For TeO3 (Pnma), the thickness of a film with (100) faces that brings the electron affinity to 8.51 eV within 0.04 eV was sought through calculations with PBE in Quantum ESPRESSO. The settings available for the runs are limited to 5.3, 7.9, 10.6 and 13.2 Å.

A first run was made at 7.9 Å and gave 8.20 eV. As the value was too low and the direction of change was not yet known, a second run was made at 5.3 Å. It gave 7.58 eV.

The change moved away from the target. A run at 10.6 Å, on the opposite side, gave 8.39 eV. The change was in the correct direction but insufficient. A run at 13.2 Å, further along, gave 8.49 eV. This lies within the tolerance, and the search was ended after four runs.